From 12 crystals that contain selenium, a crystal is to be identified whose electronic permittivity is 2.441, within 0.090. The electronic permittivity is obtained one candidate at a time from PBE calculations in VASP.

The band gap of each candidate is known from earlier calculations and is listed below.

```
candidate	structure	band gap (eV)
Ba4SeO3	Pm-3m	1.9
K3CrAgSeO8	P3m1	2.4
Li2Se	antifluorite	3.0
CsAuSe	Cmcm	1.7
SrSe	rock salt	2.2
Na2SeO4	Fddd	3.3
MgSe	zinc blende	2.5
NaLiSe	half-Heusler	2.5
Sr4SeS3	Pm-3m	2.4
Mg3Se2S	Imm2	2.6
MgZnSe2	P6_3mc	1.5
Na3TaSe4	I-43m	1.6
```

The choice is guided by earlier results for crystals that contain selenium: where the band gap is larger, the electronic permittivity mostly takes a smaller value.

For K3CrAgSeO8, the first candidate, the calculation gives 3.270. As the value exceeds the target, the next candidate should have a larger band gap. This is Li2Se, at 3.0 eV, which gives 4.348. The value for Li2Se departs from the target, contrary to expectation from the band gap. Other factors evidently play a part. The search proceeds. To lower the result, the search moves to a larger band gap: Na2SeO4, with 3.3 eV, gives 2.476. With 2.476, Na2SeO4 meets the target of 2.441. In total, three runs were needed.